We need the share of Sb replaced by As that brings the lattice parameter a of AlIn2BSb4 (Pmm2) to 4.09 Å, within 0.02 Å. Runs are made with MACE-MPA-0 in MACE 0.3.16. We can run at 0, 12.5, 62.5, 87.5 and 100 % and at no other setting.

Run 1 at 12.5 % gives 4.24 Å. Too high, and one point cannot show the trend. Second run at 0 %: 4.30 Å.

The last two points, joined by a straight line, hit the target near 44 %. Next run: 62.5 %. Result: 4.14 Å. By a straight line through the last two results, the target lies at about 82 %. Closest setting: 87.5 %. It gives 4.06 Å. No setting meets the tolerance. The target 4.09 Å lies between the results for 62.5 % and 87.5 %, two neighbouring settings. Neither is close enough. The nearest is 87.5 %, with 4.06 Å. A straight line between the two results reaches the target at about 78 %.